Identifying a crystal with a prescribed band gap among crystals of three elements

We searched among 10 crystals of three elements for one with a band gap of 1.582 eV, within 0.070 eV, calculating the band gap with PW91 in ABINIT 10.8.3 for one candidate at a time. The geometries underlying these results were relaxed with PBE in a preceding step. Each candidate's mean atomic mass was known beforehand and is given in the table below.

```
candidate          mean atomic mass (u)
ScAlN2 (C2/m)                     24.99
Al2CoCu (P4/mmm)                  44.11
VTlC2 (R3m)                       69.84
Cs2TeSe2 (Cmc2_1)                110.27
Sc2Si2O7 (C2/m)                   23.46
InAuSb2 (P3m1)                   138.83
MgZnO2 (P3m1)                     30.42
Ga3InO6 (Cm)                      42.00
TiSiO4 (P-42_1m)                  23.32
ScBN2 (Cm)                        20.95
```

Since earlier results for crystals of three elements show that a smaller band gap is mostly found where the mean atomic mass is higher, the search was directed accordingly.

The initial calculation, for InAuSb2, gives 0.000 eV. This is below the target, so we turned to a crystal with a lower mean atomic mass, namely VTlC2 (69.84 u), which gives 0.253 eV. The value falls short of the target, and we therefore selected ScAlN2, whose mean atomic mass of 24.99 u is lower. Its calculation gives 1.542 eV. This candidate is accordingly the crystal in question, which brought the search to an end.